A hunt through films with (10-10) faces for a given surface energy

The task: find, among 13 films with (10-10) faces, a crystal whose surface energy comes within 0.100 J/m² of 0.595 J/m². SevenNet computes one candidate after the other with SevenNet-l3i5.

Each candidate's mean nearest-neighbour distance comes from earlier calculations and appears in the table below.

```
candidate          crystal structure    film  mean nearest-neighbour distance (Å)
MgTe(10-10)                   P6_3mc  12.0 Å                                 2.75
BaAu5(10-10)                  P6/mmm   4.0 Å                                 2.87
Lu4Zn2CuIr(10-10)               R-3m   4.1 Å                                 2.79
CsC8(10-10)                   P6/mmm   4.3 Å                                 1.50
TiWN2(10-10)                   P-3m1   7.4 Å                                 2.09
InAs(10-10)                 wurtzite   7.5 Å                                 2.63
CdS(10-10)                 NiAs type   9.9 Å                                 2.71
Ga5InAs6(10-10)                 P31m  12.1 Å                                 2.47
CoRu(10-10)                    P-3m1   6.9 Å                                 2.44
ZrHfC2(10-10)                   R-3m   4.7 Å                                 2.15
CoNiSi4(10-10)                  R-3m   5.4 Å                                 2.26
GaAs(10-10)                 wurtzite   3.5 Å                                 2.40
Al2Co3Cu3(10-10)                R-3m   3.5 Å                                 2.33
```

Earlier results for films with (10-10) faces show that those with a larger mean nearest-neighbour distance mostly have a lower surface energy. This trend guides the choice of candidates.

The first candidate is ZrHfC2(10-10), and its surface energy comes out at 3.508 J/m². Too high. We turn to Lu4Zn2CuIr(10-10), whose mean nearest-neighbour distance is larger at 2.79 Å, and obtain 0.936 J/m². The last two results, joined by a straight line, suggest a mean nearest-neighbour distance of about 2.87 Å. Among those left, BaAu5(10-10) (2.87 Å) fits best. Its result is 0.646 J/m². BaAu5(10-10) meets the target with 0.646 J/m², after three runs.